Finding the biaxial strain in the (10-10) plane that gives Au5Sn (R32) the wanted volume per atom

For Au5Sn (R32), which biaxial strain in the (10-10) plane gives a volume per atom of 18.36 Å³ within 0.01 Å³? Calculations with r2SCAN in VASP 6.6.1 answer this. The run grid is fixed at -0.8, 0, +0.8 and +1.6 %. Points between these settings cannot be run.

First run, at +0.8 %: 18.50 Å³. The last result was too high. The next step follows because stretching a crystal usually gives it more volume. It is 0 %, which gives 18.42 Å³.

A straight line through the last two runs reaches the target at about -0.60 %. The nearest available setting is -0.8 %. It gives 18.35 Å³. This falls within the tolerance, and the search is done.